In this part we want to find the biaxial strain in the (001) plane at which the mean nearest-neighbour distance of Rb2Zn3GeAs4 (C222) reaches 2.7380 Å, within 0.0010 Å. To answer this we ran calculations with PET-MAD-S 1.6 in UPET. Only the settings -2, -1, 0, +1 and +2 % were possible for the runs.

The run at 0 % comes out at 2.7322 Å. Our current value is too low. From physics we expect that stretching a crystal usually moves its atoms apart. Following that, we chose +2 %, and it gave 2.7380 Å. That is within the tolerance, so the search stops here.